The goal is to find the biaxial strain in the (100) plane at which the density for Ba2Tl2CuO6 (I4/mmm) comes to 8.258 g/cm³, within 0.020 g/cm³. I ran PET-OMAD-S calculations in UPET 0.3.1 at several settings. Only -1.5, 0, +1.5 and +3 % are available as settings for the runs, so intermediate values can't be checked directly.

At +1.5 %, the first calculation comes out at 7.991 g/cm³. As the value is too low and stretching a crystal usually lowers its density, the search shifts to -1.5 %. That run gave 8.268 g/cm³. That sits within the tolerance of the target, so no further runs are needed. Total: two runs.